### Target mean nearest-neighbour distance of CoNiRu2Si8 (Cm) via control of strain along [001] under uniaxial stress

The question is at which strain along [001] under uniaxial stress the mean nearest-neighbour distance of CoNiRu2Si8 (Cm) equals 2.324 Å, to within 0.001 Å. It is answered by PET-OMat-S calculations carried out in UPET. Runs are available only at the following settings: -3, -2, -1 and 0 %.

The initial calculation at 0 % yields 2.340 Å. As stretching a crystal usually moves its atoms apart, a value that is too high indicates on which side to continue. The next run uses -2 % and yields 2.328 Å. Assuming a linear dependence between the last two runs gives -2.7 %. The closest setting available, -3 %, yields 2.322 Å. No available setting meets the tolerance. The target of 2.324 Å falls between the results for -3 % and -2 %, which are adjacent settings. Closest result: 2.322 Å, with -3 %. A straight line between the two results gives the target at approximately -2.7 %.